## Setting the pressure to obtain a target mean nearest-neighbour distance for ZrSiC2 (R3m)

We want to know the pressure for which the mean nearest-neighbour distance of ZrSiC2 (R3m) comes to 1.955 Å within 0.003 Å. Calculations with PBEsol, carried out in GPAW, will tell us. The set of possible settings is fixed: runs can be made at 0, 5, 10 and 20 GPa, but not at any other value.

Our first run is at 0 GPa, and it comes out at 1.972 Å.

Since the value is too high and pressure usually brings the atoms closer together, there is no need to test settings on the other side. The next run, at 5 GPa, produces 1.954 Å. Since the value now falls within the tolerance, no further runs are needed, and the search finishes after two runs.